Searching among crystals that contain tellurium for a target density

This section seeks, among 12 crystals that contain tellurium, one whose density is 4.254 g/cm³ within 0.100 g/cm³. Each candidate is calculated in turn with optB88-vdW in CP2K. Listed below is the mean atomic mass of each candidate, which is already known.

```json
[
  {"candidate": "HfTe2 (CdI2 type)", "mean atomic mass (u)": 145},
  {"candidate": "WMo3Te7Se (Pm)", "mean atomic mass (u)": 120},
  {"candidate": "InTlTe2 (I4/mcm)", "mean atomic mass (u)": 144},
  {"candidate": "In2TeS (Ima2)", "mean atomic mass (u)": 97},
  {"candidate": "GeSnTe (P2_1/m)", "mean atomic mass (u)": 106},
  {"candidate": "NbWTe2Se2 (P3m1)", "mean atomic mass (u)": 115},
  {"candidate": "Cd4TeSe3 (P-43m)", "mean atomic mass (u)": 102},
  {"candidate": "W2Mo2Te5S3 (Pm)", "mean atomic mass (u)": 108},
  {"candidate": "GeSnBi2Te5 (R3m)", "mean atomic mass (u)": 139},
  {"candidate": "Mg2Cd2TeS3 (R3m)", "mean atomic mass (u)": 62},
  {"candidate": "Cd6Te3Se2S (P3m1)", "mean atomic mass (u)": 104},
  {"candidate": "AlAgTe2 (I-42d)", "mean atomic mass (u)": 98}
]
```

The choice of the next candidate draws on earlier results for crystals that contain tellurium: there, a higher mean atomic mass mostly accompanies a higher density.

The first candidate is GeSnBi2Te5, with a density of 6.534 g/cm³. Since the value is too high, a crystal with a lower mean atomic mass is chosen next. This is In2TeS, with 97 u, and it gives 5.328 g/cm³. A straight line through the last two results puts the target at a mean atomic mass of about 60 u. Of the candidates left, Mg2Cd2TeS3 comes nearest at 62 u, and it gives 3.801 g/cm³. Taken together, the three runs narrow the expected mean atomic mass of the wanted crystal to the range between 62 u and 97 u, with 4.254 g/cm³ as the aim. None of the candidates not yet tried lies in that range, so the search stops here. The closest value obtained was 3.801 g/cm³, for Mg2Cd2TeS3.